Goal: find which of 15 crystals that contain iodine has an effective hole mass of 0.781 mₑ, within 0.020 mₑ. We calculate the effective hole mass one candidate at a time with LDA in GPAW 26.7.0. We take structures that were relaxed beforehand with PBE+D3(BJ), not with the method of these calculations.

For each candidate, the minimum direct gap is already known from earlier calculations. The table collects these values.

| candidate | minimum direct gap (eV) |
|---|---|
| Ag4I3Cl (P3m1) | 0.9 |
| In2SbI (P6_3mc) | 0.8 |
| HfTiI8 (P2) | 1.0 |
| LuNbP2I2 (Pm) | 1.1 |
| SnPb3I8 (P2/m) | 1.8 |
| BiSbI6 (P312) | 1.8 |
| Sb2SeSI2 (Pmc2_1) | 1.3 |
| HfAsI (P3m1) | 1.7 |
| BiIO (P4/nmm) | 1.7 |
| MgI2 (CdI2 type) | 3.5 |
| HgPb2I6 (P3m1) | 1.5 |
| CdPb2I6 (P3m1) | 1.9 |
| ZnPb2I6 (P3m1) | 1.6 |
| ZrTiI8 (C2) | 1.0 |
| MgZnI4 (P2/m) | 2.2 |

For crystals that contain iodine, earlier results link a larger minimum direct gap to a larger effective hole mass in most cases. That guides which candidate comes next.

Starting candidate BiIO. Result: 0.607 mₑ. We need a higher value and turn to MgZnI4, with a larger minimum direct gap of 2.2 eV. It returns 0.646 mₑ. The result lies below the target. Next is MgI2, whose minimum direct gap is larger (3.5 eV), and it yields 0.777 mₑ. The result meets the target of 0.781 mₑ, so this crystal is the answer.